**Determination of the thickness of a film with (110) faces that gives Na2ClF (P4/mmm) a prescribed electron affinity**

The electron affinity of Na2ClF (P4/mmm) depends on the thickness of a film with (110) faces. The setting at which it reaches 1.716 eV, within 0.004 eV, is located here by calculations with PBE in GPAW. It should be understood that results can be obtained solely at 5.3, 8, 10.6 and 13.3 Å.

A first calculation at 8 Å yields 1.737 eV. The result lies above the target. To establish which way to move, a second run is made at 13.3 Å, yielding 1.714 eV. This value lies within the tolerance, so no further runs are needed.